Which of 10 crystals that contain zinc has a minimum direct gap of 3.471 eV, within a tolerance of 0.070 eV? To answer this, the minimum direct gap is computed for each candidate in turn with WC in Elk. The atomic positions and cell shapes were taken from earlier relaxations carried out with PBEsol.

The table below gives the mean atomic mass, known in advance, for every candidate.

| candidate | structure | mean atomic mass (u) |
|---|---|---|
| Zn2Pb2Te2SeS | P3m1 | 113.92 |
| Zn2TeS | P6_3mc | 72.60 |
| KZnP | P-6m2 | 45.15 |
| Mg3ZnO4 | Pmmm | 25.29 |
| MgZn2S3 | P3m1 | 41.87 |
| ZnSiN2 | R-3m | 30.37 |
| Zn4Se3S | Pm | 66.31 |
| MgZnO2 | P-6m2 | 30.42 |
| ZnGeN2 | R-3m | 41.51 |
| MgZnTe2 | P-4m2 | 86.22 |

The choice of candidates rests on earlier findings for crystals that contain zinc, according to which their mean atomic masses and minimum direct gaps mostly vary in opposite directions. The first candidate is MgZnO2, and its minimum direct gap comes out at 1.939 eV. As the result is too low, Mg3ZnO4 is chosen next, its mean atomic mass of 25.29 u being lower. It produces 3.459 eV. This crystal thus satisfies the condition of the search, which ends here.